We look for the pressure at which the density of NbAu2 (P6/mmm) reaches 16.547 g/cm³ within 0.040 g/cm³, and answer this with optB86b-vdW calculations in VASP. Calculations are possible at 0, 4, 8 and 12 GPa and at no intermediate or further settings.

We start at 0 GPa and obtain 15.690 g/cm³. The current result is too low. It is known that pressure raises the density. The search accordingly steps to 4 GPa, where the value becomes 16.000 g/cm³.

Drawing a straight line through the last two results, we expect the target at about 11.1 GPa. The nearest setting, 12 GPa, yields 16.557 g/cm³. This lies within the tolerance of the target, so the search ends.